Finding the pressure at which WSi2 (I4/mmm) reaches a target change in volume per atom

The question addressed here is which pressure brings the change in volume per atom of WSi2 (I4/mmm) to -3.84 %, to within 0.30 %, and it is answered by a series of PBEsol calculations with GPAW 26.7.0. The setup permits computations at 4, 8, 12 and 16 GPa, and no further settings are included in the series.

Starting at 16 GPa, we obtain -5.87 %. With the first run placed at the outermost setting and its result below the target, every remaining candidate lies on one side. The next step is 8 GPa, and it gives -3.16 %. The target lies between the results at 8 GPa and 16 GPa, so the next run is made at 12 GPa, between these two settings. It gives -4.56 %. Between the neighbouring settings 8 GPa and 12 GPa the result passes the target of -3.84 %, but neither lies within the tolerance, so no setting is found. The nearest is 8 GPa, which gives -3.16 %. A linear interpolation between the two results reaches the target at roughly 9.9 GPa.